**Selecting among crystals of space group Pm-3m by longitudinal speed of sound**

This section identifies which of 12 crystals of space group Pm-3m reaches a longitudinal speed of sound of 6.43 km/s to within 0.20 km/s. Each candidate is calculated in turn with PBE in Quantum ESPRESSO 7.5. Values of mean nearest-neighbour distance for all candidates, known from earlier calculations, are collected in the table below.

```
candidate  mean nearest-neighbour distance (Å)
Y3PbC                                     2.66
K4IF3                                     3.10
Sn3PbTe4                                  3.22
La3InSi                                   3.09
Pb4SeS3                                   3.03
ScAl3N4                                   2.11
Li8SeO3                                   2.15
Na4HI3                                    3.17
NaLi3H4                                   2.14
La3PbC                                    2.84
Ru3GaC                                    2.18
Sc3PbC                                    2.47
```

Among crystals of space group Pm-3m, a larger mean nearest-neighbour distance mostly goes with a lower longitudinal speed of sound, according to earlier results. The search uses this trend.

The first candidate is La3InSi, with a calculated longitudinal speed of sound of 3.61 km/s.

Being below the target, the result calls for a smaller mean nearest-neighbour distance. The next candidate, Sc3PbC at 2.47 Å, gives 5.68 km/s.

Drawing a straight line through the last two points gives a mean nearest-neighbour distance of about 2.25 Å for the target. Ru3GaC, with 2.18 Å, is the nearest of those left and gives 6.48 km/s.

The search is thus complete after three runs, with this crystal as the result.